Calculations with PBEsol in VASP are used to find which of 13 silicon vacancies has a defect formation energy of 3.3 eV to within 0.5 eV, treating one candidate at a time.

The following table gives, for each candidate, the outward shift of the neighbours taken from earlier calculations.

<table>
<tr><th>candidate</th><th>crystal structure</th><th>defect</th><th>mean outward shift of neighbours (Å)</th></tr>
<tr><td>Si3Ge3N8</td><td>R-3m</td><td>Si vacancy, cell of 27 atoms</td><td>0.161</td></tr>
<tr><td>Si4GeC</td><td>Imm2</td><td>Si vacancy (site 1 of 4), cell of 29 atoms</td><td>-0.432</td></tr>
<tr><td>SnSiO4</td><td>Cmmm</td><td>Si vacancy, +2% biaxial strain in the (001) plane, cell of 23 atoms</td><td>0.221</td></tr>
<tr><td>CaPd2Si2</td><td>I4/mmm</td><td>Si vacancy, cell of 24 atoms</td><td>0.058</td></tr>
<tr><td>W4Si5Ge3</td><td>Pm</td><td>Si vacancy (site 5 of 5), cell of 23 atoms</td><td>-0.031</td></tr>
<tr><td>Pd4SiGe</td><td>P-6</td><td>Si vacancy (site 1 of 2), cell of 35 atoms</td><td>0.034</td></tr>
<tr><td>Si4C</td><td>R3m</td><td>Si vacancy (site 1 of 8), cell of 29 atoms</td><td>-0.481</td></tr>
<tr><td>Si4SeN4O</td><td>Cm</td><td>Si vacancy (4-fold site), cell of 29 atoms</td><td>0.138</td></tr>
<tr><td>SiC</td><td>R3m</td><td>Si vacancy (site 2 of 5), cell of 39 atoms</td><td>0.253</td></tr>
<tr><td>NbSiC2</td><td>P6_3mc</td><td>Si vacancy, cell of 31 atoms</td><td>0.184</td></tr>
<tr><td>NbReSi</td><td>P-62m</td><td>Si vacancy (6-fold site), cell of 26 atoms</td><td>-0.091</td></tr>
<tr><td>Si5C</td><td>P3m1</td><td>Si vacancy (site 1 of 5), cell of 23 atoms</td><td>-0.380</td></tr>
<tr><td>Si5GeSnC5</td><td>P3m1</td><td>Si vacancy (site 4 of 5), cell of 35 atoms</td><td>0.205</td></tr>
</table>

Earlier results show a trend for silicon vacancies: those with a larger outward shift of the neighbours mostly have a higher defect formation energy. Candidates are chosen with this in mind.

Beginning with the Si vacancy in Si5C, the calculation yields a defect formation energy of 1.9 eV. This is below the target, so a crystal with a larger outward shift of the neighbours is taken next. The choice is the Si vacancy in NbReSi, whose outward shift of the neighbours is -0.091 Å, and it gives 1.7 eV. The result for the Si vacancy in NbReSi departs from the expected trend and lies further from the target. This indicates that the outward shift of the neighbours alone does not govern the outcome. The search proceeds nonetheless. To bring the result up, a candidate with a larger outward shift of the neighbours is needed. The next calculation is for the Si vacancy in Pd4SiGe, with an outward shift of the neighbours of 0.034 Å, and gives 3.3 eV. After three runs, the Si vacancy in Pd4SiGe is found to meet the target, with 3.3 eV.